# A screen of films that contain gallium by ionisation energy

The aim is to find, among 11 films that contain gallium, a crystal whose ionisation energy is 6.87 eV to within 0.06 eV. Candidates were calculated one after another using r2SCAN+D4 in the unnamed plane-wave code. For each candidate, the mean nearest-neighbour distance has already been calculated. These values are collected below.

| candidate | crystal structure | film | mean nearest-neighbour distance (Å) |
|---|---|---|---|
| AlGaAsP(010) | Cm | 17.7 Å | 2.369 |
| GaCuO2(11-20) | R-3m | 8.9 Å | 1.859 |
| AgGaS2(110) | I-42d | 8.2 Å | 2.294 |
| Zn2GaNO2(100) | Cmc2_1 | 14.4 Å | 1.908 |
| Ga5In10Sb4As11(11-20) | – | 11 Å, Sb at the surface | 2.559 |
| Ga5AsP3N(100) | Imm2 | 5.6 Å | 2.224 |
| GaIn2As3(11-20) | – | 11 Å, As at the surface | 2.544 |
| Li3Al2GaO6(010) | C2/m | 8.5 Å | 1.879 |
| Al2Ga2SiO8(001) | C2/m | 14.9 Å | 1.773 |
| GaSb(110) | zinc blende | 11.0 Å | 2.631 |
| AlGaIn2P4(010) | Cm | 10.1 Å | 2.390 |

For films that contain gallium, earlier results indicate that the ionisation energy is mostly lower where the mean nearest-neighbour distance is larger. The choice of candidates follows this tendency. The first candidate is GaSb(110), whose ionisation energy comes out as 4.68 eV. As the result falls short of the target, the search moves to a smaller mean nearest-neighbour distance. The next candidate, Al2Ga2SiO8(001) (1.773 Å), yields 6.84 eV. This is the crystal that was looked for, and the search concludes after two runs.